Screening of crystals that contain gallium for a chosen volume per atom

This search looks through 10 crystals that contain gallium for a volume per atom of 10.20 Å³, within 0.50 Å³. I ran PBE calculations in VASP 6.6.1 for one candidate after another. Known mean atomic mass of the candidates:

| candidate | mean atomic mass (u) |
|---|---|
| ErVGa3Pd (Cmcm) | 88.97 |
| V9Al2Ga10 (C2/m) | 57.60 |
| V2GaP (P6_3/mmc) | 50.65 |
| Ga2O3 (Ia-3) | 37.49 |
| GaInSbAs (I2_12_12_1) | 95.31 |
| LaGaFe2Sn2 (P2_1/m) | 92.96 |
| Y2GaPb2As (Amm2) | 122.81 |
| GaSbAsP (Pm) | 74.34 |
| Sc2GaInN4 (R3m) | 41.31 |
| Nb3GaCo2 (Fd-3m) | 77.72 |

Earlier results for crystals that contain gallium link the two properties: a higher mean atomic mass mostly means a larger volume per atom. I pick the candidate accordingly. I started with Sc2GaInN4 and obtained 14.29 Å³. To bring the value down, I picked Ga2O3, with a lower mean atomic mass (37.49 u), and got 10.43 Å³. With this result inside the tolerance, I have found the crystal, after two runs.